Setting the mean nearest-neighbour distance of LaAu (Cmcm) by varying the thickness of a film with (010) faces

For LaAu (Cmcm), we look for the thickness of a film with (010) faces that brings the mean nearest-neighbour distance to 3.034 Å, within 0.003 Å. The runs are done with PBEsol in Quantum ESPRESSO. Runs can only be done at 5.7, 11.4, 17 and 22.7 Å. Nothing in between is available.

The first run, at 22.7 Å, gives 3.096 Å. With the first run at an extreme setting giving too high a value, there was only one way to go, and 11.4 Å was run next, giving 3.086 Å. The value moved toward the target without reaching it. Going further, to 5.7 Å, gives 3.034 Å. This lies within the tolerance, and the search ends.